## Picking from crystals that contain tin by density of states near the Fermi level

Goal: which of 10 crystals that contain tin has a density of states near the Fermi level of 0.366 states/eV per atom, within 0.010 states/eV per atom? Density of states near the Fermi level calculated one candidate at a time, with PBEsol+D3(BJ) in GPAW. Relaxation was done separately, with r2SCAN. Each candidate's mean atomic mass is already available. Here it is.

```
candidate          mean atomic mass (u)
InCuSn (R-3m)                     99.03
AgSn (NiAs type)                 113.29
Li2AuSn (F-43m)                   82.39
CuAgSn (R-3m)                     96.71
AuSn (CsCl type)                 157.84
Ga2CdSnO6 (P-6m2)                 46.66
Cu3Sn (Pmmn)                      77.34
Au5Sn (R32)                      183.93
Si2GeSnC2 (Imm2)                  45.26
Si3Sn6Pb (Cm)                    100.37
```

Among crystals that contain tin, earlier results link a higher mean atomic mass to a higher density of states near the Fermi level in most cases. The choice follows this.

Began with CuAgSn, which gives 0.314 states/eV per atom. Too low a result points to a higher mean atomic mass, and AgSn, at 113.29 u, is calculated next, yielding 0.368 states/eV per atom. This crystal is the one we wanted. Search done after two runs.